The question here is which of the 9 crystals of space group P6/mmm comes to a density of states near the Fermi level of 0.365 states/eV per atom, to within 0.020 states/eV per atom. Calculations are done one candidate at a time, with PBE in SIESTA 5.4.2.

Previous calculations supply the volume per atom of each candidate, shown in the table that follows.

```
candidate  volume per atom (Å³)
BaPt5                     19.87
SrPt5                     19.08
VB2                        7.91
LaFe3Sn2                  19.66
AgSn2                     25.13
WSi2                      14.21
HfGa2                     17.64
Ta                        18.67
CaPt5                     18.51
```

Among crystals of space group P6/mmm, a larger volume per atom has mostly gone with a higher density of states near the Fermi level in earlier results. The search used this as a guide. A first calculation for CaPt5 returns 0.616 states/eV per atom. With the result too high, the next choice is HfGa2, which has a smaller volume per atom (17.64 Å³). The calculation gives 0.371 states/eV per atom. This crystal is therefore the one sought, and the search ends here.